Target: a change in volume per atom of -2.9 % for HfTaNb2N4 (P2/m), within 0.1 %. Calculations with r2SCAN in VASP search over pressure. Available settings for runs: 2.5, 5, 7.5 and 10 GPa, and none in between.

A first calculation at 2.5 GPa yields -0.8 %. The first run used the extreme setting and gave a value that is too high, so only settings on one side remain. The next is 5 GPa, which gives -1.5 %. A linear estimate from the last two runs puts the target near 10.0 GPa. The closest setting, 10 GPa, yields -2.9 %. That is close enough to -2.9 %, within tolerance, so no further run is made.